To identify the share of Mg replaced by Ga giving a maximum gap near the Fermi level of 5.688 eV (tolerance 0.100 eV) for MgO (rock salt), we performed r2SCAN calculations in VASP at several settings. Runs are available at 0, 3.7, 6.25 and 12.5 % and at no other settings.

The initial setting of 12.5 % results in 3.357 eV.

An undershoot at the very first run, which used the outermost setting, leaves a single direction open. Moving one step in that direction, to 6.25 %, gives 3.840 eV.

This moves towards the target but does not reach it. Continuing in the same direction to 0 % yields 5.729 eV.

This meets the target within the tolerance, and the search is therefore complete.

All runs described above are summarised below, in the order in which they were performed.

\begin{tabular}{lr}
\hline
share replaced (\%) & max. gap near the Fermi level (eV) \\
\hline
12.5 & 3.357 \\
6.25 & 3.840 \\
0 & 5.729 \\
\hline
\end{tabular}